The volume per atom is to be calculated, candidate by candidate, for 12 crystals that contain indium until one matches 11.9 Å³ within 0.9 Å³. All runs use SCAN in VASP 6.6.1. Known values of mean atomic mass for the candidates are as follows.

| candidate | mean atomic mass (u) |
|---|---|
| InCu2Ag (P-3m1) | 87 |
| InBiS2 (P-6m2) | 97 |
| LiInO2 (R-3m) | 38 |
| In3As2N (Immm) | 85 |
| GaInBi2 (P3m1) | 151 |
| In2SeS2 (C2) | 75 |
| InAg5Sn2 (Pmm2) | 111 |
| AlGaIn10N12 (I-42m) | 59 |
| AlIn6Sb3As4 (R3m) | 99 |
| InBPN (P3m1) | 43 |
| GaInHgTe4 (I-4) | 128 |
| In2Pt (antifluorite) | 142 |

Earlier results for crystals that contain indium show that a higher mean atomic mass mostly goes with a larger volume per atom, which guides the choice of candidates.

First, InCu2Ag is calculated, yielding 15.9 Å³.

Since the value lies above the target, we choose AlGaIn10N12, a crystal with a lower mean atomic mass (59 u). It returns 14.7 Å³.

This is too high, so a crystal with a lower mean atomic mass follows: InBPN, with 43 u. It gives 13.8 Å³.

Too high: the next candidate needs a lower mean atomic mass. LiInO2, at 38 u, yields 10.8 Å³.

Within the candidate set, the search yields no hit. The expected mean atomic mass of the wanted crystal, inferred from the results and the guiding rule, lies between 38 u and 43 u. No untried candidate falls in this range. The closest computed value is 10.8 Å³, for LiInO2.